The question addressed here is at which strain along [001] under uniaxial stress the minimum direct gap of HfTiO4 (P2_1) reaches 2.542 eV, within 0.005 eV. It is answered by PBE calculations in CP2K 2026.2. The calculations were performed on structures relaxed beforehand with r2SCAN. Within the present scheme, calculations are possible exclusively at 0, +1, +2 and +3 %.

The first run, at 0 %, gives 2.531 eV.

The search began at an extreme of the available settings. The value obtained there was too low, which leaves only settings on one side. Of these, +1 % is taken next and gives 2.556 eV.

The target, 2.542 eV, lies between the results for 0 % and +1 %, which are neighbouring settings, but neither result is within the tolerance. The closest is 0 %, with 2.531 eV. A linear interpolation between the two results reaches the target at about +0.4 %.